# A crystal with a chosen ionisation energy among films with (10-10) faces that contain nitrogen

The question was which of 11 films with (10-10) faces that contain nitrogen comes to an ionisation energy of 4.3 eV, within 0.1 eV. I calculated the ionisation energy one candidate at a time with PBEsol in VASP.

For each candidate, the mean nearest-neighbour distance is known from earlier calculations. Here they are:

\begin{tabular}{lrrr}
\hline
candidate & crystal structure & film & mean nearest-neighbour distance (Å) \\
\hline
Sc5AlN6(10-10) & P31m & 5.4 Å & 2.01 \\
AlN(10-10) & wurtzite & 13.5 Å & 1.85 \\
Sc2Al3InN6(10-10) & P31m & 9.8 Å & 1.91 \\
Sc4Al2Ga3N9(10-10) & – & 8 Å, Al at the surface & 1.96 \\
Ga2BN3(10-10) & – & 8 Å, B at the surface & 1.72 \\
Sc2InN3(10-10) & P-3m1 & 11.1 Å & 2.12 \\
ScGa2N3(10-10) & – & 8 Å, Sc at the surface & 1.95 \\
Al2GaB3N6(10-10) & P31m & 4.3 Å & 1.58 \\
Al5GaN6(10-10) & P31m & 4.7 Å & 1.83 \\
Y2Sc4Ga3N9(10-10) & – & 8 Å, Y at the surface & 2.02 \\
AlIn3N4(10-10) & – & 12 Å, Al at the surface & 2.02 \\
\hline
\end{tabular}

The choice was guided by earlier results for films with (10-10) faces that contain nitrogen, where those with a larger mean nearest-neighbour distance mostly have a lower ionisation energy. My first choice was Sc2InN3(10-10), and its ionisation energy turned out to be 3.7 eV. That is too low, so next I took a crystal with a smaller mean nearest-neighbour distance: Y2Sc4Ga3N9(10-10), whose mean nearest-neighbour distance is 2.02 Å. It gave 4.3 eV. That matches 4.3 eV, so this crystal is the one the search was after.